**Which of the crystals of space group Cm that contain tin has the wanted bulk modulus?**

Which of 15 crystals of space group Cm that contain tin has a bulk modulus of 86 GPa, within 2 GPa? We calculate the bulk modulus with SevenNet-l3i5 in SevenNet, one candidate at a time. The table below gives the formation energy for each candidate, taken from earlier calculations.

| candidate | formation energy (eV/atom) |
|---|---|
| Si5Ge3Sn4 | 0.185 |
| Cu2SnS3 | -0.290 |
| Ga2Pd3Sn2 | -0.465 |
| ZnSnO3 | -1.372 |
| SiGe3Sn2 | 0.049 |
| Si4Ge3SnC2 | 0.181 |
| Si7Ge2Sn2C | 0.238 |
| Sn4Se5S3 | -0.343 |
| Si4Ge5Sn | 0.035 |
| Sc2SiSnO7 | -2.758 |
| Ge13Sn | 0.007 |
| Si2Ge3Sn3 | 0.072 |
| Si2GeSn5 | 0.100 |
| Zn4CdSnO6 | -1.241 |
| In2SiSnO7 | -1.862 |

Among crystals of space group Cm that contain tin, a higher formation energy has mostly gone with a lower bulk modulus in earlier results. This guides which candidate to try next.

In2SiSnO7 is the first candidate. Its result is 106 GPa.

The result is too high. Going to a higher formation energy leads us to Zn4CdSnO6 (formation energy -1.241 eV/atom), with a result of 98 GPa.

We next take Cu2SnS3, whose formation energy of -0.290 eV/atom is closest to the linear estimate of -0.310 eV/atom from the last two results. It gives 65 GPa.

Because the last result is too low, the next choice is Ga2Pd3Sn2, a crystal with a lower formation energy (-0.465 eV/atom). It gives 85 GPa.

That is within the tolerance, so the search ends with this crystal.